The search concerned PtS (P4_2/mmc): at which share of Pt replaced by Pd would its density be 7.021 g/cm³, within 0.200 g/cm³? It was carried out with r2SCAN in VASP. No settings other than 0, 25, 50, 75 and 100 % could be used for the runs.

A first run was made at 50 %. It gave 8.094 g/cm³. The value was too high. Since one run alone did not indicate the direction, a second one followed at 0 %, giving 10.098 g/cm³. A straight line through the last two runs reached the target at about 77 %. The nearest available setting was 75 %, which gave 7.095 g/cm³. This lay within the tolerance of the target, and the search ended there after three runs.